# Which pressure brings the density of ZnSiN2 (P3m1) to a set value

At which pressure does ZnSiN2 (P3m1) have a density of 4.86 g/cm³, within 0.01 g/cm³? To find out, we run PBE calculations in VASP at several settings. Here the available settings are 0, 3, 6 and 9 GPa, and results exist for no others.

A first calculation at 6 GPa yields 4.84 g/cm³. The result up to now is too low. It is known that pressure raises the density, so the setting should be changed in that sense, and we therefore try 9 GPa, obtaining 4.91 g/cm³. No available setting meets the tolerance. The settings 6 GPa and 9 GPa are neighbours and their results bracket 4.86 g/cm³, but both miss it by too much. The best we can offer is 6 GPa, which gives 4.84 g/cm³, while linear interpolation between the two places the target at roughly 6.9 GPa.